Selecting from crystals that contain lanthanum by effective hole mass

The task is to find which of 8 crystals that contain lanthanum has an effective hole mass of 1.327 mₑ, within 0.070 mₑ. The effective hole mass is calculated for one candidate at a time, with RPBE in SIESTA. Before these calculations, the structures were relaxed with PBEsol, which is not the method used for the values themselves. Each candidate has already had its band gap calculated, and these earlier results are summarised below.

\begin{tabular}{lr}
\hline
candidate & band gap (eV) \\
\hline
LaYAl2O6 (I-42m) & 3.770 \\
LiLaW2Se8 (I-4) & 0.444 \\
LaLuO3 (P-3m1) & 3.153 \\
BaLa3As3S (P-6m2) & 0.798 \\
CaLa3As3S (P-6m2) & 0.577 \\
LiLaW2S8 (I-4) & 0.919 \\
SrLa3As3S (P-6m2) & 0.671 \\
LaYTa2O8 (C2) & 4.056 \\
\hline
\end{tabular}

Since earlier results for crystals that contain lanthanum show that a larger band gap mostly comes with a larger effective hole mass, we choose the next candidate with this in mind.

1. LiLaW2Se8 is calculated first, and its effective hole mass is 1.024 mₑ.
2. The value is too low. A larger band gap should help, so we take BaLa3As3S, whose band gap is 0.798 eV, and obtain 0.366 mₑ.
3. This goes against the rule of thumb, since BaLa3As3S lands further from the target. Other things than the band gap matter too, and the search carries on. Since the result is below the target, we turn to a crystal with a larger band gap, namely LaLuO3 (3.153 eV). It gives 3.836 mₑ.
4. Since the result is above the target, we turn to a crystal with a smaller band gap, namely LiLaW2S8 (0.919 eV). It gives 1.313 mₑ.

This is the crystal we were looking for, so the search ends here after four runs.